For TiN (rock salt), we search for the pressure that brings the lattice parameter a to 4.179 Å within 0.003 Å. Each run is a PBEsol calculation in VASP. Keep in mind that calculations can be run only at 0, 3, 6 and 12 GPa, so the answer has to be one of these settings.

Our starting point is 0 GPa, which gives 4.206 Å.

The result so far is too high, and pressure usually shortens the lattice parameters. On that basis the search continues with 3 GPa, which returns 4.192 Å.

A straight line through the last two runs reaches the target at about 5.8 GPa. The nearest available setting is 6 GPa, which gives 4.179 Å.

This is within the tolerance, so the search ends here.

All runs from this section are summarised below, listed in the order in which they were done.

```
pressure (GPa)  a (Å)
0               4.206
3               4.192
6               4.179
```